**Worked example: which of the crystals that contain tin has the wanted band gap**

There are 8 candidates, all of them crystals that contain tin. We want one with a band gap of 2.83 eV, accurate to 0.07 eV. The calculations use PBEsol, run in VASP.

Before starting, we collect the mean nearest-neighbour distance of each candidate. These results come from earlier calculations and appear in the table below.

| candidate | mean nearest-neighbour distance (Å) |
|---|---|
| ZnNiSn2 (P-3m1) | 2.55 |
| Mg4SiSnO8 (I-4) | 1.84 |
| SiGeSn2Pb2 (P3m1) | 2.69 |
| In2GeSnO7 (Cm) | 1.89 |
| Mg6SnAs (Amm2) | 2.89 |
| CdSnO2 (P2_1/m) | 2.12 |
| Cr3Fe3Sn2 (Amm2) | 2.43 |
| YTaNi2Sn2 (R3m) | 2.54 |

Earlier results for crystals that contain tin show a trend. Those with a larger mean nearest-neighbour distance mostly have a smaller band gap. We use this to guide the choice.

Step 1: calculate Cr3Fe3Sn2. The result is 0.00 eV.

The result falls short of the target. The next candidate should have a smaller mean nearest-neighbour distance. We take Mg4SiSnO8, whose mean nearest-neighbour distance is 1.84 Å, and obtain 2.82 eV.

That is close enough to 2.83 eV. This crystal is our answer.